We searched 10 crystals that contain hafnium for one with a mean nearest-neighbour distance of 2.2297 Å, within 0.0400 Å, computing the mean nearest-neighbour distance of each candidate in turn with PET-MAD-S 1.6 in UPET.

For each candidate the mean atomic mass was known beforehand, as the table shows.

| candidate | structure | mean atomic mass (u) |
|---|---|---|
| HfSi4GeN8 | I-4 | 33.97 |
| Hf2VAlO8 | I-4 | 46.91 |
| Hf3TaSiGe | Aem2 | 136.19 |
| Hf2TaCN2 | Pm | 96.33 |
| HfSiO4 | I4_1/amd | 45.10 |
| LiHfGe | I4/mmm | 86.02 |
| Zr3HfS8 | I-42m | 59.05 |
| SrHfPt2Bi2 | R3m | 179.04 |
| BaHfMoO6 | F-43m | 56.42 |
| ZrHf5CN5 | Cm | 88.81 |

The choice is guided by earlier results for crystals that contain hafnium, in which a higher mean atomic mass mostly came with a larger mean nearest-neighbour distance.

Starting with HfSiO4, we obtain 1.7051 Å. Since the result is too low, we chose Hf2TaCN2, whose mean atomic mass is higher at 96.33 u, and obtained 2.2247 Å. This lies within the tolerance around the target of 2.2297 Å, so this crystal is the one sought, found after two runs.